The question considered here is at which biaxial strain in the (001) plane the volume per atom of InCu7O4 (C2/m) reaches 14.471 Å³, to within 0.006 Å³. It is answered by calculations with MACE-MPA-0 in MACE 0.3.16. Only the settings -1, -0.5, 0, +0.5 and +1 % are accessible to calculation.

The initial run is made at 0 %. It gives 14.440 Å³. The value obtained so far is too low. Since stretching a crystal usually gives it more volume, the next run is made at +1 %, which gives 14.497 Å³. Drawing a straight line through the two most recent results, one expects the target at roughly +0.54 %. At +0.5 %, the nearest setting to this, the value is 14.470 Å³. This value lies within the tolerance, so no further runs are needed.

For reference, every run is collected below in the order of execution.

\begin{tabular}{lr}
\hline
strain (\%) & volume per atom (Å³) \\
\hline
0 & 14.440 \\
1 & 14.497 \\
0.5 & 14.470 \\
\hline
\end{tabular}